## Selecting among crystals that contain selenium a crystal with a prescribed effective electron mass

Among 8 crystals that contain selenium, one is sought whose effective electron mass equals 0.187 mₑ within 0.020 mₑ. The candidates are calculated one after the other with RPBE+D3 in GPAW. The structures entering these calculations were taken from an earlier relaxation with PBE+D3(BJ).

The band gap of each candidate is known from earlier calculations and is listed below.

```
candidate	structure	band gap (eV)
Ga8SeS7	P3m1	1.6
Al8Se5S3	P3m1	1.3
GaInSe2	C2/m	0.7
Ga4In4Se5S3	P3m1	0.7
Ga2In2TeSe3	P3m1	0.3
In4Se3S	Pmn2_1	0.6
Ga8Se5S3	P3m1	1.2
Sb2Se3	Pnma	0.8
```

The choice is guided by earlier results for crystals that contain selenium: where the band gap is larger, the effective electron mass is mostly larger as well.

The first candidate is Al8Se5S3, whose effective electron mass comes out as 0.797 mₑ. To lower the result, the search moves to a smaller band gap: In4Se3S, with 0.6 eV, gives 0.105 mₑ. The value is too low. Taking GaInSe2 next, whose band gap is 0.7 eV and thus larger, gives 0.194 mₑ. This lies within the tolerance, and the crystal is accordingly the one sought.